Target mean nearest-neighbour distance: 2.0830 Å, within 0.0300 Å. Candidates: 13 crystals of space group C2/m. Calculated one by one, PBEsol, Quantum ESPRESSO. Mean atomic mass for all candidates, known beforehand:

```
candidate  mean atomic mass (u)
LiNbSe3                      67
GeSn3O8                      46
Mg2SiGeO6                    25
Au4Pd                       179
Mg2ZnCdO4                    36
CoSi                         44
Hf2TiMoC4                    69
Ca3V2O8                      27
ZnSnO3                       46
W5Te8                       149
Mg5ZnSe6                     55
ScInCu2O4                    44
TaNb3O8                      49
```

For crystals of space group C2/m, a higher mean atomic mass mostly goes with a larger mean nearest-neighbour distance. That is from earlier results. We use it to pick the next candidate.

Mg5ZnSe6 first. Result: 2.6937 Å.

Too high. Next comes Ca3V2O8, whose mean atomic mass is lower at 27 u. Its result is 1.8372 Å.

From the last two results, a straight line points to a mean atomic mass of about 35 u. Ran Mg2ZnCdO4 (36 u): 2.1170 Å.

Search stopped. The results so far and the search rule say the wanted crystal should have a mean atomic mass between 27 u and 36 u. No untried candidate falls in that range. Closest result: Mg2ZnCdO4, with 2.1170 Å.